# A target formation energy among crystals that contain lanthanum

This search goes through 10 crystals that contain lanthanum to find one with a formation energy of −1.38 eV/atom, within 0.08 eV/atom. Candidates are calculated one by one with r2SCAN, using the unnamed code.

Each candidate's mean nearest-neighbour distance is known from earlier calculations. The values are:

```
candidate            mean nearest-neighbour distance (Å)
La2NiO4 (I4/mmm)                                  2.1306
LaScO3 (P-6m2)                                    2.2212
La2YH6F3 (R-3m)                                   2.2607
Ba2LaSbO6 (Fm-3m)                                 2.2411
KLaZr2O6 (Fm-3m)                                  2.2405
LaAg2SbSe2O2 (P4mm)                               2.5210
LaHfNO2 (Imma)                                    2.1509
Cs3LaLu2S6 (C2/m)                                 2.9198
La2AlInO6 (R-3)                                   2.0347
La2BeSb2Se (P-6m2)                                2.7276
```

The choice is guided by earlier results for crystals that contain lanthanum. In these, the crystals with a larger mean nearest-neighbour distance mostly also have a higher formation energy.

Starting with La2BeSb2Se, we obtain −0.88 eV/atom. To lower the result, we choose a smaller mean nearest-neighbour distance. The candidate LaAg2SbSe2O2 (2.5210 Å) gives −1.39 eV/atom. This matches the target of −1.38 eV/atom within the tolerance, so this crystal is the one we are looking for.